The biaxial strain in the (110) plane at which TiSnPb2O6 (P4mm) reaches a given band gap

At what biaxial strain in the (110) plane does the band gap of TiSnPb2O6 (P4mm) come to 1.54 eV, within 0.01 eV? This is answered by calculations with PBEsol, carried out in VASP. Within this data set, results can only be looked up at 0, +1.2, +2.4 and +3.6 %.

The first setting tried is 0 %, and the result is 1.66 eV. The search started at one end of the available settings. That first value is too high, so the remaining candidates all lie on one side, and +1.2 % comes next. Its result is 1.63 eV.

Since the last step did not go far enough, +3.6 % is tried next, and it gives 1.41 eV. A linear estimate from the last two runs gives about +2.2 %. The next run is therefore at +2.4 %, the nearest available setting, and the result is 1.55 eV. The result is within the tolerance, so the search stops here.